## Search among sulfur-doped crystals by change in volume per atom

Which of 12 sulfur-doped crystals has a change in volume per atom of 1.91 %, within 0.20 %? The change in volume per atom is calculated for one candidate at a time with PBEsol in VASP.

Earlier calculations give the following values of distance to the site's neighbours for the candidates.

| candidate | crystal structure | defect | mean distance to neighbours (Å) |
|---|---|---|---|
| TiWBSe | P-6m2 | S-doped, cell of 32 atoms | 2.5024 |
| Cs4ZnCl6 | Im-3m | S-doped, cell of 33 atoms | 2.2919 |
| Ba2PCl | R-3m | S-doped, cell of 28 atoms | 3.2193 |
| Al3InAs4 | P-43m | S-doped, cell of 32 atoms | 2.5011 |
| Zr2CN | R-3m | S-doped, cell of 28 atoms | 2.4741 |
| ZnSnN2 | R3m | S-doped, cell of 28 atoms | 2.4402 |
| Sn2TeSe | R-3m | S-doped, cell of 28 atoms | 2.9188 |
| TaNb5C6 | R32 | S-doped, cell of 24 atoms | 2.3290 |
| MoB2 | P6/mmm | S-doped, cell of 24 atoms | 2.0110 |
| MgSe | wurtzite | S-doped, cell of 36 atoms | 2.4695 |
| AlInP2 | P3m1 | S-doped, cell of 36 atoms | 2.5307 |
| CsI3 | Pnma | S-doped, cell of 32 atoms | 2.6346 |

Earlier results for sulfur-doped crystals show that those with a larger distance to the site's neighbours mostly have a smaller change in volume per atom. This guides the choice of candidates.

1. A first calculation, for S-doped TiWBSe, yields a change in volume per atom of −0.86 %.
2. The next candidate, S-doped Cs4ZnCl6, has a smaller distance to the site's neighbours (2.2919 Å), as the last result was too low. It gives 0.33 %.
3. Next is S-doped MoB2, with a distance to the site's neighbours of 2.0110 Å, closest among the remaining candidates to the estimate of 2.0124 Å from a straight line through the last two results. It gives 10.73 %.

For a target of 1.91 %, the expected distance to the site's neighbours range is 2.0110 Å to 2.2919 Å, given the results so far and the rule that steered the search. Among the candidates not yet tried, none lies in it. The closest computed value is 0.33 %, belonging to S-doped Cs4ZnCl6.